### Pressure as a route to a target c-axis thermal expansion coefficient at 300 K in AlCuO2 (R-3m)

At which pressure does the c-axis thermal expansion coefficient at 300 K of AlCuO2 (R-3m) reach 0.73 ×10⁻⁶/K, within 0.04 ×10⁻⁶/K? Calculations with PBEsol in VASP answer this. A run can be set up at 0, 2, 4 and 6 GPa, but not at any other setting.

The first setting is 0 GPa, and it gives 1.58 ×10⁻⁶/K. The result of the first run, taken at an end of the available settings, is too high. This leaves the settings on one side only. With 2 GPa, the calculation gives 1.28 ×10⁻⁶/K. Drawing a straight line through the last two results puts the target near 5.7 GPa. The next run is at 6 GPa, the nearest setting available, and gives 0.75 ×10⁻⁶/K. This is within the tolerance, and the search ends after three runs.